This section looks among 13 crystals of four elements for one whose Debye temperature lies within 20.00 K of 369.19 K. Each candidate was calculated in turn with MACE-MPA-0 in MACE 0.3.16.

The mean nearest-neighbour distance of each candidate is known from earlier calculations and is listed in the following table.

| candidate | structure | mean nearest-neighbour distance (Å) |
|---|---|---|
| Cd2Pb3SeS4 | R3m | 2.87 |
| Sr2ScNbO6 | P4/mmm | 2.16 |
| Ca3In3CdPb | R-3m | 3.36 |
| Al4CoPtRu2 | Cmmm | 2.56 |
| Mg4HfSnO8 | C2/m | 2.04 |
| Ba2La2CuO6 | I4/mmm | 2.25 |
| RbLaAu4O8 | I-4 | 2.12 |
| AuPdBi4Sb4 | C222 | 2.91 |
| MgZn3TeS3 | Amm2 | 2.41 |
| TaNbAsP | P3m1 | 2.55 |
| NaLiAl2O4 | Pc | 1.87 |
| Ti12AlIn3N4 | Im-3m | 2.27 |
| NiPdSiGe | Pmn2_1 | 2.40 |

Among crystals of four elements, a larger mean nearest-neighbour distance has mostly gone with a lower Debye temperature in earlier results. This guided the choice of candidates. I began with MgZn3TeS3, which gave 269.03 K. With the result too low, a smaller mean nearest-neighbour distance was called for, and Sr2ScNbO6 (2.16 Å) came next, giving 570.67 K. A straight line through the last two results put the target at a mean nearest-neighbour distance of about 2.33 Å. Of the remaining candidates, Ti12AlIn3N4 came nearest (2.27 Å) and gave 499.92 K. I estimated the required mean nearest-neighbour distance at about 2.47 Å with a straight line through the last two points. NiPdSiGe, at 2.40 Å, was the closest match left and gave 362.60 K. Its value matches the target of 369.19 K within the tolerance, so this is the crystal I was looking for.